The task is to find the biaxial strain in its plane at which MoSeS (single layer) has a minimum direct gap of 1.48 eV, within 0.01 eV. For this, calculations are made with PBEsol in GPAW. For this question, the settings at which runs can be carried out are -1, 0, +1 and +2 %, and no others.

A value of 1.58 eV is found in the first run, which is made at +1 %.

This value is too high. From a single run it cannot be told in which direction to go, so a second run is made at +2 %. It gives 1.48 eV. The target is therefore met within the tolerance, and the search ends here after two runs.